To locate the pressure giving a lattice parameter a of 8.46 Å (within 0.01 Å) for CaSO4 (F-43m), a series of PET-OMat-S calculations was run in UPET 0.3.1. The grid of settings comprised 0, 1, 2 and 3 GPa only.

At 0 GPa, the initial calculation yielded 8.52 Å.

The result was too high. It is known that pressure usually shortens the lattice parameters. The search therefore moved to 1 GPa, and this run gave 8.46 Å. This lay close enough to the target of 8.46 Å, and the search stopped after two runs.